## Matching a chosen band gap within crystals of space group P2_1/m

The question is which of 15 crystals of space group P2_1/m has a band gap of 3.92 eV, to within 0.20 eV. The band gap is calculated for one candidate at a time with PBEsol in VASP. For each candidate, the mean nearest-neighbour distance from previous calculations is listed below.

```
candidate   mean nearest-neighbour distance (Å)
SbSI                                     2.7091
Hf2NiPtSi2                               2.4782
RbClO3                                   1.7859
LaLuO3                                   2.2199
LaCN2Cl                                  1.8438
CoNi2PtSi4                               2.2888
AlCu                                     2.5047
PdPt2Si                                  2.4581
Pt6Si5                                   2.3960
CsClO3                                   1.8228
NaClO3                                   1.6891
VPt2Si                                   2.4466
KClO3                                    1.7567
Si2GeSb4                                 2.6402
Pb3TeSe2                                 3.0828
```

The choice is steered by earlier results for crystals of space group P2_1/m, in which mean nearest-neighbour distance and band gap mostly move in opposite directions, a larger mean nearest-neighbour distance going with a smaller band gap. First up is SbSI, which gives 1.30 eV. Below target, hence a candidate with a smaller mean nearest-neighbour distance: CoNi2PtSi4, with 2.2888 Å, giving 0.00 eV. The result for CoNi2PtSi4 moved away from the target, against the rule of thumb, so mean nearest-neighbour distance is not all that counts. The search goes on. As the result is below the target, the next candidate should have a smaller mean nearest-neighbour distance. NaClO3, at 1.6891 Å, comes out at 5.08 eV. Linear estimate from the last two results: a mean nearest-neighbour distance of about 1.8260 Å. The closest remaining candidate is CsClO3, at 1.8228 Å, which gives 5.50 eV. With CsClO3 the value moved away from the target rather than towards it, which shows that mean nearest-neighbour distance is not the whole story. The search continues. Since that is too high, LaLuO3 is run next for its larger mean nearest-neighbour distance (2.2199 Å). It gives 3.91 eV. This is the crystal we were looking for, so the search stops here.